Sought is the pressure at which MoP (WC type) has a lattice parameter a of 3.237 Å, within 0.002 Å. Calculations with SevenNet-0 in SevenNet 0.13.0 are used. Only 0, 1.5, 3 and 4.5 GPa are supported as settings for new runs.

The first run, at 0 GPa, gives 3.248 Å.
It is known that pressure usually shortens the lattice parameters. With the current value too high, 1.5 GPa was therefore chosen next, and 3.238 Å was obtained.
This result lies within the tolerance of the target value, so no further runs were made.